### Searching crystals of three elements for a desired volume per atom

The question here is which of 12 crystals of three elements has a volume per atom of 20.430 Å³ to within 0.700 Å³. We calculate the volume per atom candidate by candidate with PET-OMat-S, using UPET. Below, the candidates are listed together with their known mean atomic mass.

| candidate | mean atomic mass (u) |
|---|---|
| InBAs2 (P-4m2) | 68.87 |
| HfTi3Si8 (Amm2) | 45.56 |
| HfTaN2 (Amm2) | 96.86 |
| WSiO5 (Pm) | 41.70 |
| Sc4GaN5 (C2/m) | 31.96 |
| ZnFeSn8 (C222) | 107.09 |
| LiAuO (I4/mmm) | 73.30 |
| AgInTe2 (R3m) | 119.47 |
| GeSnO4 (R-3m) | 42.56 |
| VSiC2 (R3m) | 25.76 |
| Ga5Sb4As (Cm) | 91.06 |
| NiIr2Si6 (I4/mmm) | 67.96 |

Earlier work on crystals of three elements shows that their mean atomic mass and volume per atom mostly rise together: a higher mean atomic mass tends to mean a larger volume per atom. This informs our choice. The search starts with AgInTe2, which gives 35.310 Å³. The result exceeds the target, which points to a lower mean atomic mass. We therefore take InBAs2 (68.87 u) and obtain 20.888 Å³. With 20.888 Å³, InBAs2 lies close enough to 20.430 Å³, and the search ends after two runs.